Here the candidates are 10 films that contain gallium, and the target is a surface energy of 1.20 J/m² within 0.04 J/m². We compute it with HSE06 in the unnamed code for one crystal at a time. Previous calculations have already given the mean nearest-neighbour distance of all candidates, summarised below.

```
candidate,crystal structure,film,mean nearest-neighbour distance (Å)
Ga2O3(100),Pbcn,14.7 Å,1.9093
GaAlSb2(110),I-42d,4.3 Å,2.6100
Zn2GaNO2(100),Cmc2_1,14.4 Å,1.9145
GaBiTeO6(11-20),P312,7.8 Å,1.9140
Ga2In2Te5S(010),Cm,4.2 Å,2.5628
ZnGaAgSe3(010),Cm,8.0 Å,2.4194
GaAlAs2(110),I-42d,18.0 Å,2.4473
GaCdSbSe(11-20),R3m,10.8 Å,2.5440
NbGaO4(001),P2/c,7.4 Å,1.8788
Ga2GeTe(110),I-42d,4.2 Å,2.4954
```

Previous results for films that contain gallium indicate that the surface energy is mostly lower when the mean nearest-neighbour distance is larger. That helps us choose among the candidates. Starting with GaAlAs2(110), we find a surface energy of 0.76 J/m². As the value falls short of the target, the next candidate is chosen with a smaller mean nearest-neighbour distance. This is Zn2GaNO2(100) (1.9145 Å), which yields 0.82 J/m². With the value too low, the next choice is NbGaO4(001), which has a smaller mean nearest-neighbour distance of 1.8788 Å and gives 1.35 J/m². The value exceeds the target, so GaBiTeO6(11-20), with a larger mean nearest-neighbour distance of 1.9140 Å, comes next and gives 1.08 J/m². The result is below target, so Ga2O3(100), with a smaller mean nearest-neighbour distance of 1.9093 Å, is next. It gives 1.19 J/m². The search ends here, since this is the crystal we wanted.